The task: among 8 crystals of space group C2/m, find one with a minimum direct gap of 5.10 eV, within 0.20 eV. Each candidate takes a PBEsol0 calculation in VASP 6.6.1, run one after another. All structures had first been relaxed with a separate method, PBE.

We already have the mean atomic mass for all of them, as listed below.

\begin{tabular}{lr}
\hline
candidate & mean atomic mass (u) \\
\hline
TiO2 & 27 \\
AlIn2Cu3O6 & 45 \\
Lu2Si2O7 & 47 \\
Y2Si2O7 & 31 \\
In2Si2O7 & 36 \\
ScAlN2 & 25 \\
Sc2Si2O7 & 23 \\
Bi4AsBrO4 & 105 \\
\hline
\end{tabular}

Among crystals of space group C2/m, a higher mean atomic mass mostly goes with a smaller minimum direct gap, according to earlier results. This helps us choose.

The first candidate is AlIn2Cu3O6, with a minimum direct gap of 3.36 eV.

The result is below the target, so we move to a lower mean atomic mass. The crystal Sc2Si2O7, at 23 u, gives 7.23 eV.

From the last two results, a linear estimate gives a mean atomic mass of about 35 u. We take In2Si2O7, the nearest remaining crystal at 36 u, and get 5.13 eV.

After three runs, In2Si2O7 reaches 5.13 eV, which meets the target of 5.10 eV.